One candidate at a time, calculations with PBEsol in ABINIT 10.8.3 determine the band gap until one of 13 crystals of space group P4mm gives 1.80 eV within 0.07 eV. The crystal structures come from an earlier relaxation with a different method, PBE.

The table below gives the known mean atomic mass for all candidates.

```
candidate,mean atomic mass (u)
NbWSi2Ge2,79.70
Rb2Na2PBr,54.63
ZnNiRuSn,85.96
KNbSO2,39.21
SrTiO3,36.70
K2Na2PBr,39.18
TiVMnCo,53.17
TaWSi2Ge2,94.37
ScBiO3,60.39
SrTi2PbO6,48.65
Cs2Na2PBr,70.45
Na2Tl2PBr,94.27
Ag4SbAs,104.69
```

Among crystals of space group P4mm, a higher mean atomic mass mostly goes with a smaller band gap, according to earlier results. The search uses this to choose candidates.

The first candidate is ZnNiRuSn. Its band gap is 0.00 eV. Since the value lies below the target, the search picks SrTiO3, whose mean atomic mass of 36.70 u is lower. It gives 1.84 eV. This crystal meets the target of 1.80 eV, so no further candidate follows.